At which biaxial strain in the (0001) plane does the density of Ge2Sb2Te5 (P-3m1) reach 6.11 g/cm³, within 0.01 g/cm³? This is answered with rev-vdW-DF2 calculations in VASP. The accessible settings are limited to 0, +1.5, +3 and +4.5 %, and no intermediate values can be run.

Starting at 0 %, the result is 6.28 g/cm³. It is known that stretching a crystal usually lowers its density. With the current value too high, the search moves to +3 %, and the run returns 6.10 g/cm³. The target of 6.11 g/cm³ is met at +3 %, with 6.10 g/cm³, after two runs.